Among 14 sheets that contain tungsten, the aim is to find one whose electron affinity equals 4.416 eV to within 0.030 eV. Candidates are calculated one after another with LDA in SIESTA. For each candidate, the mean nearest-neighbour distance is known from earlier calculations and is given below.

| candidate | form | mean nearest-neighbour distance (Å) |
|---|---|---|
| W2MoTe6 | single layer | 2.7172 |
| WMoSe4 | 4 layers | 2.5292 |
| WMoSe2S2 | single layer | 2.4321 |
| WTe2 | 3 layers | 2.7216 |
| WMoS4 | 3 layers | 2.3895 |
| Cu2WS4 | 3 layers | 2.2448 |
| W2TeS3 | 2 layers | 2.4429 |
| W2MoSe6 | single layer | 2.5317 |
| WMoTe4 | 2 layers | 2.7173 |
| W2Se3S | 2 layers | 2.4607 |
| WSe2 | 4 layers | 2.5350 |
| WTeSe | single layer | 2.5970 |
| TaWS4 | single layer | 2.4071 |
| WS2 | 4 layers | 2.3943 |

Within sheets that contain tungsten, earlier results link a larger mean nearest-neighbour distance to a smaller value of electron affinity in most cases. The candidates are chosen accordingly.

The search starts with WTe2, whose electron affinity comes out as 3.966 eV. The result lies below the target. The search therefore moves to WTeSe, whose mean nearest-neighbour distance is smaller at 2.5970 Å, and obtains 3.881 eV. Against the rule of thumb, the result for WTeSe lies further from the target. The mean nearest-neighbour distance alone does not determine the outcome, so the search proceeds. To raise the value, the next candidate is W2Se3S, with a smaller mean nearest-neighbour distance of 2.4607 Å. Its result is 4.315 eV. From a linear estimate, the target corresponds to a mean nearest-neighbour distance of about 2.4290 Å. The search continues with WMoSe2S2, whose mean nearest-neighbour distance of 2.4321 Å is nearest, and obtains 4.009 eV. The value for WMoSe2S2 departs from the expected trend and moves away from the target. This shows that the mean nearest-neighbour distance is not the sole influence. The search continues. Because the result is too low, WMoS4 is calculated next. Its mean nearest-neighbour distance of 2.3895 Å is smaller, and it yields 4.514 eV. The last two results, joined by a straight line, point to a mean nearest-neighbour distance of about 2.3978 Å. WS2, with 2.3943 Å, is the closest remaining candidate and gives 4.402 eV. With a value of 4.402 eV, WS2 meets the target of 4.416 eV. The search took six runs.